The question is which strain along [0001] under uniaxial stress brings the density of BiFeO3 (R3c) to 8.09 g/cm³, within 0.01 g/cm³. Calculations with r2SCAN in VASP answer it. Runs are possible only at 0, +1, +2 and +3 %.

Run one is at 0 %. It gives 8.22 g/cm³.

The value so far is too high. It is known that stretching a crystal usually lowers its density. This points to +2 %. The run there gave 8.09 g/cm³. This is within the tolerance. The search ends.